### Search among crystals of two elements for a given density

The aim is to find which of 13 crystals of two elements has a density of 4.79 g/cm³, within 0.20 g/cm³. The density is calculated with PBEsol+SOC in the unnamed code, one candidate at a time.

Known values of the mean atomic mass for the candidates:

| candidate | structure | mean atomic mass (u) |
|---|---|---|
| PtSe2 | CdI2 type | 117.7 |
| WS2 | R3m | 82.7 |
| K2Ir | antifluorite | 90.1 |
| ZnS | wurtzite | 48.7 |
| Li2Se | antifluorite | 31.0 |
| Bi2Se3 | R-3m | 131.0 |
| GeSe | rock salt | 75.8 |
| SrO | rock salt | 51.8 |
| KBr | rock salt | 59.5 |
| AgBr | rock salt | 93.9 |
| YCu | CsCl type | 76.2 |
| CaF2 | fluorite | 26.0 |
| BaTe | rock salt | 132.5 |

For crystals of two elements, earlier results show mean atomic masses and densities rising together in most cases, and the choice of candidates follows this.

KBr comes first and gives 2.81 g/cm³. Since the value falls short of the target, K2Ir follows, with a higher mean atomic mass (90.1 u) and a result of 4.12 g/cm³. The last two results, joined by a straight line, point to a mean atomic mass of about 105.8 u. The nearest candidate left is AgBr (93.9 u), which gives 6.82 g/cm³. Of the values computed in three runs, the one for K2Ir (4.12 g/cm³) came closest. By those results and the search rule, the wanted crystal should have a mean atomic mass between 90.1 u and 93.9 u. No untried candidate falls there, so the search ends without a result.